Target: an elastic constant C33 of 119 GPa, within 7 GPa. Candidates: 13 crystals that contain magnesium. I calculate them one by one with MACE-MPA-0, in MACE. Each candidate's mean nearest-neighbour distance, taken from earlier calculations, is shown below.

```
candidate    structure  mean nearest-neighbour distance (Å)
SrMgO2          P4/mmm                                 2.43
CaMgZr2P4       P4/mmm                                 2.68
Mg2Zn3CdS6        P3m1                                 2.40
Mg2Pd           P6_222                                 2.76
MgScGaO4           R3m                                 1.99
MgCu2SiO4        P-3m1                                 1.86
Mg2ZnGeO4       P4/mmm                                 2.20
MgGeSbN           P3m1                                 2.14
Mg2Zn2CdS5         R3m                                 2.41
MgCdHg8Se10       P3m1                                 2.70
MgSc2HfO6           R3                                 2.06
BaMgGa          P4/nmm                                 3.13
MgZn5TeS5         P3m1                                 2.40
```

Among crystals that contain magnesium, a larger mean nearest-neighbour distance has mostly gone with a lower elastic constant C33 in earlier results. This guides my choice. I start with CaMgZr2P4. Its elastic constant C33 comes out at 215 GPa. That is above the target. Next is BaMgGa, with a larger mean nearest-neighbour distance of 3.13 Å. Result: 31 GPa. Linear estimate: the target lies near a mean nearest-neighbour distance of 2.91 Å. The closest remaining candidate is Mg2Pd (2.76 Å), which gives 121 GPa. This is the crystal I was looking for.